Using PBE+D3(BJ) in VASP, we search for the share of Se replaced by S at which the density of P2Se3 (C2/m) equals 4.66 g/cm³ to within 0.10 g/cm³. In answering this, we are restricted to the settings at which a run can be made, namely 0, 16.7, 66.7, 83.3 and 100 %.

At 16.7 %, the first calculation gives a value of 4.44 g/cm³.
This is too low, and a single run does not tell us which way to move, so we make a second run at 66.7 %. It gives 3.51 g/cm³.
If we draw a straight line through the last two results, it meets the target at roughly 5 %. We therefore run at 0 %, the closest setting available, and obtain 4.71 g/cm³.
Since this is within the tolerance of the target, the search ends at this point.